For La2TiRuO6 (Fm-3m), the pressure is varied until the mean nearest-neighbour distance comes to 2.0804 Å within 0.0020 Å. Method: LDA, program: Quantum ESPRESSO. The available settings are limited to 0, 5, 10 and 15 GPa.

Starting at 5 GPa, a value of 2.0651 Å is found. The value so far is too low. Since pressure usually brings the atoms closer together, the next setting was taken on the side this indicates: 0 GPa, which gave 2.0792 Å. The result lies within the tolerance of the target, so the search was ended after two runs.